The question is at which strain along [111] under uniaxial stress the transverse strain of PtSn2 (fluorite) reaches 1.1 %, to within 0.1 %. We answer it by calculation with PBEsol in the unnamed code. We should keep in mind that runs can only be made at the following settings: -3, -1.5, +1.5 and +3 %.

We begin at +1.5 % and obtain -0.6 %. The value so far is too low. Since a crystal that is stretched in one direction usually shrinks across it, the next setting should lie on the side this indicates, and so we take -1.5 %, which gives 0.5 %.

From a linear estimate based on the last two runs, the target should lie near -3.1 %. The run at -3 %, as close as the settings allow, gives 1.1 %. This result is within the tolerance, so the search is finished.